Screening crystals of space group P4/nmm for a particular volume per atom

Calculations with optB88-vdW in VASP are used to identify which of 13 crystals of space group P4/nmm reaches a volume per atom of 35.29 Å³, within 0.80 Å³. The candidates are treated one at a time.

As a guide, the following table gives the mean atomic mass of each crystal, already known.

| candidate | mean atomic mass (u) |
|---|---|
| SnSO | 56 |
| MoSO | 48 |
| BaAlGeF | 64 |
| PtSO | 81 |
| BaGaGeF | 75 |
| PbO | 112 |
| RbCdSb | 107 |
| TiCu | 56 |
| InSb | 118 |
| AlSb | 74 |
| CuI | 95 |
| AgI | 117 |
| Bi | 209 |

Previous results for crystals of space group P4/nmm reveal that the mean atomic mass and the volume per atom tend to rise together, those with a higher mean atomic mass mostly having a larger volume per atom. This helps to narrow the search.

1. Calculated first, PbO has a volume per atom of 20.65 Å³.
2. With the value below the target, InSb is chosen for its higher mean atomic mass of 118 u. Its result is 28.71 Å³.
3. Too low, then. Moving to a higher mean atomic mass leads to Bi (209 u), for which the calculation returns 34.98 Å³.

The result identifies this crystal as the one sought, which concludes the search.